## Which pressure yields the wanted linear thermal expansion coefficient at 300 K in LiCu2Si (Heusler)

Which pressure gives LiCu2Si (Heusler) a linear thermal expansion coefficient at 300 K of 11.99 ×10⁻⁶/K? A deviation of up to 0.40 ×10⁻⁶/K is accepted. The linear thermal expansion coefficient at 300 K is calculated with PBEsol in VASP 6.6.1. Calculations can be done for 0, 5, 10, 15 and 20 GPa and for no other setting.

The first run, at 0 GPa, gives 17.55 ×10⁻⁶/K. The result is too high, and the first run sat at the edge of the range. So only one direction is left. Running 10 GPa gives 11.84 ×10⁻⁶/K. This is within the tolerance. The search ends. An interpolation between runs puts exactly 11.99 ×10⁻⁶/K at about 9.74 GPa.